GPAW 26.7.0 calculations with LDA guide the search. The target is a band gap of 0.960 eV for ZrS2 (single layer), within 0.004 eV. We vary the strain along a shortest lattice vector under uniaxial stress. We restrict the search to the settings we can compute, which are -1.5, -0.75, 0, +0.75 and +1.5 %.

We start at 0 %. The result is 0.952 eV. This is below the target. We do not yet know the direction, so a second run at +0.75 % follows. It yields 0.962 eV. This lies within the tolerance of the target, so the search ends.